### Tuning the density of Hf3NbC4 (Pm-3m) by pressure

The aim is the pressure that brings the density of Hf3NbC4 (Pm-3m) to 11.764 g/cm³ within 0.030 g/cm³. The calculations use r2SCAN in the unnamed plane-wave code. Calculations are available only at 0, 4, 8 and 16 GPa.

Starting at 0 GPa, we obtain 11.573 g/cm³. It is known that pressure raises the density. As the result was too low, the search moved to 8 GPa and obtained 11.911 g/cm³. From the last two runs, a linear estimate puts the target at about 4.5 GPa. The closest available setting is 4 GPa, which gives 11.745 g/cm³. This result lies within the tolerance, which ends the search after three runs.